A crystal with a band gap of 0.31 eV within 0.05 eV is sought among 10 crystals that contain tin. The calculations, performed one candidate at a time, employ r2SCAN+rVV10 in VASP. The crystal structures were relaxed beforehand with PBE+D3(BJ). For every candidate, the mean atomic mass is available beforehand and is summarized in the table.

| candidate | structure | mean atomic mass (u) |
|---|---|---|
| Sn3Te4Se2 | P3m1 | 114 |
| ZrSn2Te3Se3 | P3m1 | 105 |
| TiSnSeS3 | P3m1 | 57 |
| ZnCdSn2O4 | I4mm | 60 |
| ZrSnO4 | P-3m1 | 46 |
| Pt2SnTe6 | P-3m1 | 142 |
| SiSnTe2S2 | Pm | 78 |
| Sn2SeS3 | P-3m1 | 69 |
| Sn2SeS3 | Pm | 69 |
| GeSn3Se8 | P-3m1 | 88 |

As earlier results for crystals that contain tin show, candidates whose mean atomic mass is higher usually have a band gap that is smaller. The search is steered by this trend.

The initial candidate, Sn3Te4Se2, returns a band gap of 0.00 eV. The result being too low, the search proceeds to ZrSn2Te3Se3, whose mean atomic mass of 105 u is lower. It returns 0.00 eV. The value lies below the target. The next candidate, GeSn3Se8, has a lower mean atomic mass of 88 u and gives 0.30 eV. Accordingly, this is the crystal in question, and the search ends here.